**Screening crystals of three elements for a given density**

Among 15 crystals of three elements, a crystal is sought whose density is 13.6 g/cm³ ± 0.3 g/cm³. Candidates are calculated one by one with PBE in VASP 6.6.1. The mean atomic mass of each candidate, known beforehand, is given in the table.

| candidate | structure | mean atomic mass (u) |
|---|---|---|
| LaHf3Bi5 | P-62m | 191.03 |
| TaNb2N3 | Cm | 68.13 |
| Hf2CN | P-3m1 | 95.75 |
| GaCuS2 | I-42d | 49.35 |
| Zr3TaSi8 | C222 | 56.61 |
| GaCuO2 | R3m | 41.32 |
| Al3CoAg | R3m | 49.55 |
| Sr2HfO4 | I4/mmm | 59.68 |
| Ga2InN3 | P-3m1 | 49.38 |
| CdSnO2 | P4/mmm | 65.78 |
| Al3Co2Cu3 | P-6m2 | 48.68 |
| Al3Ni2Cu2 | C2/m | 46.49 |
| NiCuIr | P3m1 | 104.82 |
| YAsO4 | I4_1/amd | 37.97 |
| ScInN2 | P4/mmm | 46.95 |

Among crystals of three elements, a higher mean atomic mass has in earlier results mostly gone with a higher density. The choice of candidates follows this rule.

YAsO4 is calculated first. Its density is 4.7 g/cm³.

The value is below the target, which calls for a higher mean atomic mass. NiCuIr, at 104.82 u, gives 13.6 g/cm³.

This crystal is the one sought, and the search ends after two runs.